**Selection from films that contain rhenium by surface energy**

To find which of 11 films that contain rhenium reaches a surface energy of 1.875 J/m² within 0.090 J/m², the surface energy is calculated for one candidate after another with PBE in Quantum ESPRESSO 7.5. From earlier calculations, the mean nearest-neighbour distance values are as follows.

```json
[
  {"candidate": "Ta2RuRe(110)", "crystal structure": "Heusler", "film": "4.5 Å", "mean nearest-neighbour distance (Å)": 2.61},
  {"candidate": "ReW4(100)", "crystal structure": "C2/m", "film": "19.4 Å", "mean nearest-neighbour distance (Å)": 2.66},
  {"candidate": "Ni4ReMo(100)", "crystal structure": "C2/m", "film": "11.5 Å", "mean nearest-neighbour distance (Å)": 2.52},
  {"candidate": "RuRe(10-10)", "crystal structure": "P-3m1", "film": "9.5 Å", "mean nearest-neighbour distance (Å)": 2.64},
  {"candidate": "ReTeS(001)", "crystal structure": "F-43m", "film": "15.3 Å", "mean nearest-neighbour distance (Å)": 2.49},
  {"candidate": "ReWB(110)", "crystal structure": "Fmmm", "film": "4.0 Å", "mean nearest-neighbour distance (Å)": 2.27},
  {"candidate": "Sr2CoReO6(100)", "crystal structure": "I4/m", "film": "11.2 Å", "mean nearest-neighbour distance (Å)": 2.00},
  {"candidate": "ZrRe2(10-10)", "crystal structure": "P6_3/mmc", "film": "13.7 Å", "mean nearest-neighbour distance (Å)": 2.72},
  {"candidate": "NbReSi4(100)", "crystal structure": "C2/m", "film": "11.9 Å", "mean nearest-neighbour distance (Å)": 2.53},
  {"candidate": "RhRe(110)", "crystal structure": "P4/mmm", "film": "7.6 Å", "mean nearest-neighbour distance (Å)": 2.56},
  {"candidate": "ReP3(001)", "crystal structure": "Pnma", "film": "7.8 Å", "mean nearest-neighbour distance (Å)": 2.30}
]
```

Among films that contain rhenium, a larger mean nearest-neighbour distance mostly goes with a higher surface energy, according to earlier results. The search uses this.

Starting with Ni4ReMo(100) gives a surface energy of 2.494 J/m². To bring the value down, ReP3(001) is taken next, with a smaller mean nearest-neighbour distance of 2.30 Å. It gives 1.905 J/m². It matches the target of 1.875 J/m². Search complete after two runs.